# Search among crystals of space group R-3 for a chosen band gap

Among 8 crystals of space group R-3, which has a band gap of 7.83 eV, within 0.20 eV? To find out, we calculated the band gap of one candidate at a time with PBE0 in VASP. All structures were taken from an earlier relaxation with PBE.

Before the search, the mean atomic mass of each candidate was already available. It is listed below.

```
candidate  mean atomic mass (u)
SiSn3O8                    42.7
La2AlGaO6                  47.1
MgSiO3                     20.1
RbAsF6                     34.3
La2AlBiO6                  61.0
La2TiPbO6                  62.9
NaAsF6                     26.5
KAsF6                      28.5
```

In earlier results for crystals of space group R-3, the mean atomic mass and the band gap mostly move in opposite directions, so that a higher mean atomic mass goes with a smaller band gap. We use this to pick candidates.

The search begins with SiSn3O8. Its band gap is 3.33 eV. Since the result is too low, we moved to a lower mean atomic mass and calculated MgSiO3 (20.1 u), obtaining 8.44 eV. From the last two results, a straight line suggests a mean atomic mass of about 22.8 u. The nearest candidate still available is NaAsF6, with 26.5 u, and its result is 7.80 eV. With this result, the crystal is identified after three runs.